# The pressure at which Li2SbH2Cl (Pm) reaches a chosen mean nearest-neighbour distance

Using PBE in VASP, I searched for the pressure at which the mean nearest-neighbour distance of Li2SbH2Cl (Pm) equals 1.968 Å, within a tolerance of 0.005 Å. Please keep in mind that the runs are restricted to 0, 2.5, 5 and 7.5 GPa.

The first run, at 7.5 GPa, gave 1.931 Å. It is known that pressure usually brings the atoms closer together. As the value was too low, the next run used 2.5 GPa, and the result was 1.990 Å.

On a straight line through the two latest runs, the target falls at about 4.4 GPa. The run at 5 GPa, the closest available, gave 1.966 Å. As this is within the tolerance, no further runs were needed. The search took three runs in total.